Here the question is which of 12 films that contain gallium reaches an ionisation energy of 6.93 eV, within 0.06 eV. The candidates are calculated with PBE0@PBE in GPAW 26.7.0, one at a time. These calculations start from structures that had been relaxed with r2SCAN, not with the method used for the values themselves.

Each candidate's band gap has been calculated before, and the values are summarised below.

```
candidate,crystal structure,film,band gap (eV)
GaB2As3(100),Imm2,3.6 Å,2.92
Ga2SeS(100),Pmn2_1,9.3 Å,2.52
Al2GaInSbAs3(010),Cm,10.4 Å,2.04
Ga3As2P(100),I-4m2,4.0 Å,3.08
GaInP2(11-20),R3m,6.0 Å,1.86
AlGaInN3(100),P2_1,9.8 Å,3.18
AlGa4InN6(010),Cm,14.7 Å,3.58
Ga3AlN4(010),Cm,7.9 Å,3.90
AlGaInAs3(010),Imm2,6.2 Å,1.58
Al4GaSb5(010),Imm2,10.9 Å,1.82
Al2GaSb2As(010),Imm2,19.1 Å,1.77
CaGaGeH(11-20),P3m1,8.3 Å,1.71
```

For films that contain gallium, a larger band gap has mostly gone together with a higher ionisation energy in earlier results. We use this to decide which candidate to try. The first candidate is CaGaGeH(11-20), with an ionisation energy of 4.64 eV. As the value falls short of the target, a crystal with a larger band gap is chosen next. This is Ga3AlN4(010), at 3.90 eV, and the result is 6.97 eV. Since the result lies within the tolerance of the target, this is the crystal we were searching for.